## Biaxial strain in the (11-20) plane as a control on the in-plane stress of SiSn (P3m1)

This search targets an in-plane stress of -0.928 GPa, within 0.200 GPa, for SiSn (P3m1). The variable is the biaxial strain in the (11-20) plane, and MACE-MPA-0 calculations in MACE 0.3.16 supply each value. We restrict the runs to -2, -1, +1 and +2 %, and no intermediate settings are computed.

Starting at +1 %, we find 0.906 GPa. The search now has a value that is too high. Because more stretching needs more tensile stress, it turns to -2 %, and this run produces -1.917 GPa. The two most recent runs define a straight line that meets the target at about -0.9 %. The run at -1 %, the nearest available setting, gives -0.948 GPa. The value now falls within the tolerance, which ends the search after three runs.